Searching among crystals of four elements for a given effective hole mass

To find which of 11 crystals of four elements has an effective hole mass of 1.67 mₑ within 0.06 mₑ, candidates are calculated one at a time with PBE+D3 in CP2K. Before these calculations, the structures were relaxed with a different method, PBEsol.

The candidates and their band gap, as found in earlier calculations, are as follows.

```
candidate    structure  band gap (eV)
MgZn2Cd2O5          Cm          0.478
GaIn5As2P4          P1          0.443
La4Al3GaO12        R-3          4.204
Al3InHg2Se8         C2          1.337
MgZn4CdTe6          C2          1.296
Mg2SiGeN4           Pc          3.511
Al3GaIn3P7         R3m          1.011
Al2Ga2B3As7      I-4m2          0.676
Mg4Si3GeN8          P1          3.783
LaAl2BiO6           R3          3.007
AlGaIn2S6           R3          0.936
```

The choice is guided by a trend seen in earlier results for crystals of four elements: those with a larger band gap mostly show a larger effective hole mass.

1. Starting with Mg4Si3GeN8, the effective hole mass comes out at 1.51 mₑ.
2. The result is below the target. The next candidate, La4Al3GaO12, has a larger band gap of 4.204 eV and gives 1.67 mₑ.

This crystal is the one that was looked for, so the search ends after two runs.